I search for the biaxial strain in its plane at which the minimum direct gap of BiSbS3 (single layer) comes to 1.368 eV, accepting a deviation of 0.010 eV. Each run is a BLYP calculation in SIESTA. Before these calculations, I relaxed the crystal structures with PBEsol. Runs are only possible at 0, +0.8, +1.6 and +2.4 %.

My first calculation is at 0 %, and the result is 1.560 eV. Starting from the extreme setting gave a value that is too high, so I move inward to +0.8 %. The result is 1.521 eV.

Since the last step helped but did not reach the target, I go further, to +1.6 %. The result is 1.448 eV. The straight line through the last two runs crosses the target at about +2.48 %. I therefore calculate at +2.4 %, the nearest setting, which yields 1.362 eV. This satisfies the tolerance, so no further run is needed.